In this example we had 10 crystals that contain vanadium and wanted to find one with a mean nearest-neighbour distance of 2.38 Å, within 0.02 Å. We calculated the mean nearest-neighbour distance with PET-OMat-S in UPET, one candidate at a time. For every candidate, the mean atomic mass was known in advance. It is given in the table below.

\begin{tabular}{lrr}
\hline
candidate & structure & mean atomic mass (u) \\
\hline
Sc3V3N8 & P-6 & 29 \\
HfV2WSi4 & Pm & 72 \\
V2AlN & P6\_3/mmc & 36 \\
V3NiSi4 & R3 & 40 \\
VMo2 & I4/mmm & 81 \\
VPd2PtSi4 & Pm & 71 \\
V6FeNi & Pm-3 & 53 \\
NbV2Zn & Ama2 & 65 \\
VAg2PbO4 & P-6m2 & 67 \\
TiNbV2Si8 & Pmm2 & 39 \\
\hline
\end{tabular}

Our choice was guided by earlier results for crystals that contain vanadium. In those, a higher mean atomic mass had mostly come with a larger mean nearest-neighbour distance. The search started with V2AlN. The calculation gave 2.18 Å. We were below the target. Following the rule of thumb, we tried V6FeNi, whose mean atomic mass of 53 u is higher. The result was 2.38 Å. Its result fell within the tolerance of the target, and we ended the search after two runs.